This search addresses the biaxial strain in the (001) plane at which ZnSiN2 (Pna2_1) attains an effective hole mass of 1.21 mₑ (tolerance 0.01 mₑ), using VASP at the r2SCAN level. Only the settings -0.5, 0, +0.5 and +1 % were accessible to the calculations.

The first run, at 0 %, gives 1.17 mₑ.

This falls short of the target, and with only one run available the direction of change is unknown. A run at +1 % gives 1.11 mₑ.

From a straight line through the two most recent results, the target is expected at about -0.67 %. At -0.5 %, the nearest available setting, 1.21 mₑ is obtained.

With this value, the target of 1.21 mₑ is reached within the tolerance after three runs, and the search was stopped.